This search determines which of 14 films that contain carbon reaches a work function of 3.99 eV within 0.06 eV. The work function is obtained with LDA in Quantum ESPRESSO, for one candidate per run.

The candidates and their mean nearest-neighbour distance, as obtained in earlier calculations:

```
candidate,crystal structure,film,mean nearest-neighbour distance (Å)
SiC(11-20),R-3m,9.2 Å,1.678
NbSiC2(10-10),P6_3mc,5.5 Å,1.899
Ta2VC3(001),Immm,4.6 Å,2.103
Ta2Nb2BC(10-10),P-3m1,10.8 Å,2.167
Ta5VC6(100),C2/m,13.2 Å,2.119
HfC(110),rock salt,8.1 Å,2.217
Ti2CN(11-20),R-3m,4.5 Å,2.052
Ti4Si3C(001),–,"10 Å, C at the surface",2.291
ZrHfC2(110),P4/mmm,6.9 Å,2.249
HfMoCN(11-20),P3m1,5.9 Å,2.055
TiVCN(11-20),R3m,5.8 Å,1.937
ZrHf2C3(001),Immm,19.5 Å,2.254
Zr2AlC(11-20),P6_3/mmc,8.2 Å,2.294
Hf3V2C5(001),–,"12 Å, V at the surface",2.084
```

In earlier results for films that contain carbon, crystals with a larger mean nearest-neighbour distance mostly had a smaller work function, and this is used to direct the search.

The search begins with Ta2Nb2BC(10-10), which gives 3.68 eV.

The value is too low. HfMoCN(11-20), with its smaller mean nearest-neighbour distance of 2.055 Å, is calculated next and yields 4.19 eV.

A straight line through the last two results puts the target at a mean nearest-neighbour distance of about 2.099 Å. Of the remaining candidates, Ta2VC3(001) (2.103 Å) comes nearest. It gives 4.50 eV.

The value for Ta2VC3(001) deviates from the trend expected from its mean nearest-neighbour distance. Factors other than mean nearest-neighbour distance evidently contribute. The search goes on. To lower the result, Ta5VC6(100) is chosen, whose mean nearest-neighbour distance is larger (2.119 Å). Its value is 3.95 eV.

The value lies within the tolerance around the target of 3.99 eV, so this crystal is the one sought.